MgAl2O4 (spinel): setting the longitudinal speed of sound through the choice of share of Al replaced by Ga

The aim was a longitudinal speed of sound of 8.78 km/s for MgAl2O4 (spinel), to within 0.10 km/s, by adjusting the share of Al replaced by Ga. The calculations used SevenNet-l3i5 in SevenNet. It should be said that the calculations are restricted to 0, 25, 50, 75 and 100 %.

At 0 %, the calculation gives 9.44 km/s. With the first run at the end of the available range giving a value that is too high, all remaining settings lie on one side of it. Of these, 25 % is tried next and gives 8.71 km/s.

This lies within the tolerance, so the search ends here. If one interpolates between the runs, a value of exactly 8.78 km/s corresponds to about 22.6 %.